This entry searches 15 crystals of space group I-4m2 for a bulk modulus of 71.48 GPa within 5.00 GPa, calculating one candidate at a time by PET-OMat-S+D3(BJ) in UPET 0.3.1. From earlier calculations, the candidates have the mean nearest-neighbour distances shown here.

```
candidate    mean nearest-neighbour distance (Å)
Cd2HgTe3                                   2.828
Cs5SrCaP3                                  3.421
Ti3Pt3SiGe2                                2.543
MgCd2Te3                                   2.800
Al2InAs2N                                  2.252
MgCd4TeS4                                  2.546
Al2InAs2P                                  2.452
Ga3In2Sb5                                  2.714
Al6GaP7                                    2.360
Mg3TeSe2                                   2.607
NbAlO4                                     1.934
Al2GaAsP2                                  2.379
Al5As2P3                                   2.392
GaIn2P3                                    2.464
LaYV2O8                                    1.845
```

Earlier results for crystals of space group I-4m2 show that those with a larger mean nearest-neighbour distance mostly have a lower bulk modulus, and I use this to guide the choice.

MgCd4TeS4 comes first and gives 54.09 GPa.

Since the result lies below the target, I choose a candidate with a smaller mean nearest-neighbour distance. It is Al5As2P3 (2.392 Å), and the result is 82.36 GPa.

A straight line through the last two results puts the target at a mean nearest-neighbour distance of about 2.451 Å. Of the candidates left, Al2InAs2P comes nearest with 2.452 Å, and it gives 70.71 GPa.

With this result the crystal matches the target, and I stop.